Among 11 crystals that contain boron, a crystal with a band gap of 0.30 eV (tolerance 0.01 eV) is sought. Candidates are calculated one after the other with mBJ using VASP. All crystal structures had first been relaxed with PBE+D3(BJ) before the values were calculated.

The mean atomic mass of each candidate is already known and is listed below.

| candidate | structure | mean atomic mass (u) |
|---|---|---|
| AlGaB2As2N2 | Pmm2 | 37.0 |
| AlBAsN | P-6m2 | 31.7 |
| Al3GaB4As4N4 | P-6m2 | 34.4 |
| AlBPN | P-6m2 | 20.7 |
| Al4B4AsP3N4 | P-6m2 | 23.4 |
| Al2B2AsPN2 | Pmm2 | 26.2 |
| GaBAsN | P-6m2 | 42.4 |
| AlGa3B4P4N4 | P-6m2 | 28.7 |
| AlBSbN | P-6m2 | 43.4 |
| AlGa3B4As4N4 | P-6m2 | 39.7 |
| Al4B4As3PN4 | P-6m2 | 28.9 |

For crystals that contain boron, a smaller band gap has mostly been found together with a higher mean atomic mass in earlier results, and candidates are chosen on this basis. Starting with AlGa3B4P4N4, the result is 0.70 eV. The value exceeds the target. Next, AlBSbN is chosen for its higher mean atomic mass (43.4 u), and 0.00 eV is obtained. A straight line through the last two results puts the target at a mean atomic mass of about 37.1 u. Of the candidates left, AlGaB2As2N2 comes nearest, at 37.0 u. It gives 0.30 eV. This crystal is accordingly taken as the one that was looked for, and no further crystals are examined.